### Finding a target band gap among crystals that contain tellurium

Which of 13 crystals that contain tellurium has a band gap of 0.58 eV, within 0.07 eV? The band gap is calculated for one candidate at a time, with SCAN in VASP. All structures come from an earlier relaxation with r2SCAN.

The mean atomic mass of each candidate is already known:

<table>
<tr><th>candidate</th><th>structure</th><th>mean atomic mass (u)</th></tr>
<tr><td>Cd5TeSe2S2</td><td>I-4m2</td><td>91</td></tr>
<tr><td>BaTeO3</td><td>P2_1/m</td><td>63</td></tr>
<tr><td>AuTe2I</td><td>Pmma</td><td>145</td></tr>
<tr><td>MgCdTe2</td><td>R3m</td><td>98</td></tr>
<tr><td>MgHg4Te4Se</td><td>I-4</td><td>142</td></tr>
<tr><td>Zn2PbTe2Se</td><td>Cm</td><td>112</td></tr>
<tr><td>K2TiAg2Te4</td><td>P4_2/mcm</td><td>95</td></tr>
<tr><td>HgPbTe2</td><td>P-4m2</td><td>166</td></tr>
<tr><td>Ag2HgSiTe4</td><td>I-42m</td><td>119</td></tr>
<tr><td>Sn4TeSe2S5</td><td>Cm</td><td>77</td></tr>
<tr><td>InTe</td><td>I4/mcm</td><td>121</td></tr>
<tr><td>PdBiTe</td><td>P2_13</td><td>148</td></tr>
<tr><td>Cd4HgTe5</td><td>Imm2</td><td>129</td></tr>
</table>

Among crystals that contain tellurium, a higher mean atomic mass mostly goes with a smaller band gap. Earlier results show this. We use it to pick the next candidate.

We start with PdBiTe. The result is 0.00 eV.

That is too low. So a crystal with a lower mean atomic mass comes next: Cd4HgTe5, whose mean atomic mass is 129 u. It gives 0.48 eV.

Draw a straight line through the last two results. It reaches the target near a mean atomic mass of 125 u. The closest remaining candidate is InTe (121 u), which gives 0.20 eV.

The result for InTe moved away from the target. The rule of thumb failed here. Mean atomic mass is not all that counts. The search goes on. Since the value is too low, Zn2PbTe2Se is taken next for its lower mean atomic mass of 112 u. The result is 0.61 eV.

The result matches 0.58 eV within the tolerance. The search among the crystals stops here.